# Finding a target minimum optical phonon frequency among crystals that contain arsenic

We are looking among 9 crystals that contain arsenic for one with a minimum optical phonon frequency of 218.9 cm⁻¹, give or take 7.0 cm⁻¹. Candidates are calculated one by one with GFN1-xTB in tblite. The table gives the mean atomic mass of each candidate, which is known in advance.

| candidate | structure | mean atomic mass (u) |
|---|---|---|
| Al6AsP5 | Pmm2 | 33 |
| Al5AsP4 | R3m | 33 |
| Ga3AlAs4 | I-42m | 67 |
| In4As3P | I-42m | 89 |
| B2AsN | R3m | 28 |
| Al2InAsP4 | P3m1 | 46 |
| B2AsP | P-4m2 | 32 |
| Al8As5P3 | Amm2 | 43 |
| Ga4SbAs3 | P-43m | 78 |

Among crystals that contain arsenic, those with a higher mean atomic mass mostly have a lower minimum optical phonon frequency, judging by earlier results. That shapes which candidate we try.

Starting with Al5AsP4, we get a minimum optical phonon frequency of 51.3 cm⁻¹.

Too low. Next is B2AsN, whose mean atomic mass is lower at 28 u, and it gives 225.2 cm⁻¹.

The search is done, since this crystal is the match. Total: two runs.